Among 15 crystals that contain sulfur, I searched for one with a transverse speed of sound of 1.4 km/s, within 0.1 km/s. The calculations used Stillinger-Weber in LAMMPS, one candidate per run.

The volume per atom of every candidate is already known from earlier calculations. I have listed them below.

\begin{tabular}{lrr}
\hline
candidate & structure & volume per atom (Å³) \\
\hline
Zn5Cd3S8 & Pm & 21.6 \\
Cd7Se2S5 & I-4m2 & 25.6 \\
Zn3HgSeS3 & Pm & 21.9 \\
Hg5SeS4 & Cm & 25.7 \\
Zn3Cd5SeS7 & P3m1 & 23.1 \\
ZnCdHg2SeS3 & Pmm2 & 24.3 \\
Hg4TeSe2S & Cm & 28.6 \\
ZnHgTeS & P-4m2 & 26.4 \\
Cd8TeSe3S4 & P3m1 & 26.9 \\
ZnHg3TeSe2S & Pm & 27.1 \\
HgS & P6\_3mc & 25.1 \\
Hg3Se2S & I-4m2 & 27.1 \\
CdHg4S5 & P3m1 & 25.1 \\
Hg4TeS3 & P-43m & 27.1 \\
Zn5HgS6 & Pm & 20.7 \\
\hline
\end{tabular}

For crystals that contain sulfur, earlier results link the two properties in opposite directions. Those with a larger volume per atom mostly have a lower transverse speed of sound. I picked candidates on that basis.

The search began with ZnCdHg2SeS3. That gives 1.9 km/s.

The result is above the target. I moved to a crystal with a larger volume per atom, Cd8TeSe3S4 with 26.9 Å³. It comes out at 2.5 km/s.

With Cd8TeSe3S4, the rule of thumb failed. Other factors besides volume per atom matter here. As the value was too high, Hg4TeSe2S was taken next because of its larger volume per atom of 28.6 Å³. A value of 1.5 km/s was obtained.

So this is the crystal that meets 1.4 km/s.